A target ionisation energy among films with (11-20) faces

The question is which of 8 films with (11-20) faces has an ionisation energy of 6.50 eV, within 0.04 eV. The ionisation energy is calculated with r2SCAN in VASP 6.6.1, one candidate at a time. Earlier calculations give the band gap for every candidate. They are listed here.

```
candidate	crystal structure	film	band gap (eV)
InBSb2(11-20)	P3m1	4.0 Å	0.903
VGe2Sb(11-20)	R3m	3.6 Å	0.397
AlGa2SbAs2(11-20)	P3m1	8.2 Å	1.155
AlGaAsN(11-20)	R3m	3.6 Å	2.544
AlCdAsSe(11-20)	R3m	8.2 Å	2.082
Al2GaAs2P(11-20)	P3m1	7.9 Å	1.501
MgCdS2(11-20)	P3m1	12.2 Å	2.807
SrHfSb2(11-20)	R-3m	8.4 Å	0.364
```

Candidates are chosen with one trend in mind. In earlier results for films with (11-20) faces, those with a larger band gap mostly show a higher ionisation energy.

First, InBSb2(11-20) is calculated. It gives 5.12 eV.

This is too low. So a crystal with a larger band gap is next: MgCdS2(11-20), with 2.807 eV. It gives 6.50 eV.

The result is within the tolerance of the target. This crystal is the answer, found after two runs.